**Picking out a crystal with the right longitudinal speed of sound from crystals that contain tungsten**

Which of these 8 crystals that contain tungsten has a longitudinal speed of sound of 6.5 km/s, to within 0.1 km/s? To find out, we calculate the longitudinal speed of sound for one candidate at a time, using PET-OMAD-S in UPET 0.3.1.

To guide the search, we can use the mean atomic mass, which is known for all candidates. Here it is:

```
candidate  structure  mean atomic mass (u)
VWSi4           C2/m                    58
ZnWS4           P2/c                    63
TaNbW2O8        Cmm2                    64
NbW4            R-3m                   166
Ti4W5          P-3m1                   123
Ta2WMoP4        Pmm2                    96
Nb4W2C3         C2/m                    86
W3GeO8          Immm                    63
```

Let us use what is already known about crystals that contain tungsten. For these crystals, earlier results show that a higher mean atomic mass mostly comes with a lower longitudinal speed of sound, and this helps us decide which candidate to try.

To begin, we calculate VWSi4 and obtain a longitudinal speed of sound of 7.3 km/s.

Since the value exceeds the target, the next candidate should have a higher mean atomic mass. The calculation for Nb4W2C3, whose mean atomic mass is 86 u, gives 5.4 km/s.

From a straight line through the two most recent results, we aim for a mean atomic mass of about 70 u. The nearest candidate left is TaNbW2O8, at 64 u, and the calculation gives 6.7 km/s.

The search has now run its course without finding the crystal it was looking for. Based on the results and the rule we followed, the mean atomic mass of that crystal should lie between 64 u and 86 u. The remaining candidates all lie outside this range. For reference, the closest result was that of TaNbW2O8, at 6.7 km/s.